**Following the in-plane stress of Si7Sn (P-43m) as the biaxial strain in the (001) plane changes, up to the target value**

The question here is at which biaxial strain in the (001) plane the in-plane stress of Si7Sn (P-43m) reaches 1.0 GPa, within 0.2 GPa, and we answer it with LDA calculations in SIESTA. Now, runs can be done at -1, -0.5, +0.5 and +1 %, but not at any other setting.

We start at -0.5 %, which gives -0.8 GPa.

The value so far is too low, and since more stretching needs more tensile stress, the next setting to try is +0.5 %, which gives 0.7 GPa.

Right direction, not enough distance, so we push on to +1 %, which gives 1.5 GPa.

Here the search ends without a setting that works. The target of 1.0 GPa lies between the results for +0.5 % and +1 %, which are neighbours among the available settings, but neither result is within the tolerance. The closer of the two is +0.5 %, with 0.7 GPa, and a straight line between the two results would reach the target at about +0.69 %.